This section looks for the share of Ga replaced by In that brings the mean nearest-neighbour distance of AlGa3SbP3 (Pmm2) to 2.5578 Å within 0.0060 Å. Each run is a PET-OMat-S calculation in UPET. Runs can only be done at the following settings: 0, 16.7, 66.7, 83.3 and 100 %.

The first run, at 83.3 %, gives 2.5050 Å. Since the value is too low and one run gives no direction, we try 66.7 % next, which gives 2.4944 Å. Wrong direction. The next setting, 100 %, lies on the other side and gives 2.5592 Å. That is close enough to 2.5578 Å, and the search ends after three runs. For the record, interpolation between runs gives about 99.6 % for exactly 2.5578 Å.